Runs with HSE06 in the unnamed plane-wave code were made to find the strain along [001] under uniaxial stress at which SnS2 (Fd-3m) had a minimum direct gap of 2.02 eV, within 0.01 eV. Calculations could be carried out only at -3.6, -2.4, -1.2 and 0 %.

The first run, at -2.4 %, gave 2.09 eV.

As the value exceeded the target and one run could not show the direction, a second run was made at -3.6 %. It returned 2.01 eV.

This met the tolerance, and no further runs were needed. In total, two runs were made.